## Selecting among crystals that contain aluminium by minimum direct gap

Which of 9 crystals that contain aluminium has a minimum direct gap of 1.77 eV, within 0.08 eV? To answer this, the minimum direct gap is calculated with HSE06@PBE in GPAW for one candidate after another. Before these calculations, the structures were relaxed with PBE. Below is a table of the candidates and their known mean atomic mass.

| candidate | structure | mean atomic mass (u) |
|---|---|---|
| Al2GaInSb4 | P-4m2 | 91 |
| Al4Sb3As | Amm2 | 69 |
| Al2InP3 | Pmm2 | 44 |
| AlH3Se3 | P2_12_12_1 | 38 |
| Al3Ga3In2N8 | Cm | 39 |
| AlGa2N3 | P6_3mc | 35 |
| YAlGa4N6 | P3m1 | 40 |
| AlAuO2 | P6_3/mmc | 64 |
| GaAlAs2 | Pmn2_1 | 62 |

Earlier results for crystals that contain aluminium show that those with a higher mean atomic mass mostly have a smaller minimum direct gap. This guides the choice of candidates. A first calculation for Al2GaInSb4 gives a minimum direct gap of 0.92 eV. The result is below the target. We therefore move to a crystal with a lower mean atomic mass, namely Al4Sb3As (69 u), which gives 1.00 eV. Since the value is too low, the next choice is Al2InP3, with a lower mean atomic mass of 44 u. The result is 2.27 eV. That is too high. A candidate with a higher mean atomic mass is needed, so GaAlAs2 (62 u) comes next and gives 1.64 eV. The search stops here. Based on the results collected and the rule used for the search, the crystal we are looking for should have a mean atomic mass between 44 u and 62 u, but no candidate that has not yet been tried lies in that interval. The nearest value found was 1.64 eV, for GaAlAs2.